We have 11 crystals that contain tellurium. We want one whose maximum zone-centre phonon frequency without LO shift is 242.39 cm⁻¹, give or take 6.00 cm⁻¹. The maximum zone-centre phonon frequency without LO shift comes from PBEsol calculations in Quantum ESPRESSO, one crystal after another. Known in advance: the mean atomic mass of each candidate. Here it is:

| candidate | structure | mean atomic mass (u) |
|---|---|---|
| Cd6Te3Se2S | P3m1 | 103.94 |
| Zn3CdTeS3 | P3m1 | 66.54 |
| MgZnAl4Te8 | F-43m | 87.03 |
| ZnBeTe2 | P3m1 | 82.40 |
| CoTe | NiAs type | 93.27 |
| ZnCd3Te4 | P3m1 | 114.13 |
| Ga2CdTe4 | I-4 | 108.89 |
| Zn2TeSe | P3m1 | 84.33 |
| CsAuTe | Pmma | 152.49 |
| Zn3CdTe4 | P3m1 | 102.37 |
| LaTe | rock salt | 133.25 |

In crystals that contain tellurium, mean atomic mass and maximum zone-centre phonon frequency without LO shift mostly move in opposite directions: a higher mean atomic mass goes with a lower maximum zone-centre phonon frequency without LO shift. Earlier results show this, and we use it here. First candidate: Zn3CdTeS3. Result: 333.62 cm⁻¹. Above the target. Next candidate: CoTe, with a higher mean atomic mass of 93.27 u. Result: 240.87 cm⁻¹. The result is within the tolerance of the target. We have found the crystal.